**Search over pressure for a given minimum direct gap of CdPbTe2 (P3m1)**

The question addressed here is which pressure gives CdPbTe2 (P3m1) a minimum direct gap of 1.785 eV, to within 0.010 eV. Runs are carried out with HSE06 in VASP. Structural relaxation was carried out separately, with LDA, before the present calculations were run. Runs may be carried out at 0, 0.5, 1, 1.5 and 2 GPa, and at no other settings.

Run one is made at 0 GPa and gives 1.971 eV. The first run was made at one end of the range of settings, and its value came out too high. Only settings on one side of it therefore remain, so 0.5 GPa was run next, giving 1.905 eV. On a linear estimate from the two most recent runs, the target lies near 1.41 GPa. A run at 1.5 GPa, the nearest available setting, gives 1.781 eV. That lies within tolerance of the target of 1.785 eV, and the search stops after three runs.

The following table sets out all of the runs above, in the order in which they were performed.

| pressure (GPa) | minimum direct gap (eV) |
|---|---|
| 0 | 1.971 |
| 0.5 | 1.905 |
| 1.5 | 1.781 |